To find the pressure that gives ZnHgSe2 (P3m1) a density of 6.49 g/cm³ (within 0.03 g/cm³), I ran UPET with PET-OMat-S at several settings. We can only run it at 0, 1.5, 3 and 4.5 GPa.

I started at 3 GPa. That gave 6.87 g/cm³. The value so far is too high. We know that pressure raises the density. So I tried 1.5 GPa next. It gives 6.69 g/cm³.

A straight line through the last two runs reaches the target at about -0.2 GPa. The nearest available setting is 0 GPa. It gave 6.49 g/cm³. This lies within the tolerance of the target. The search took three runs.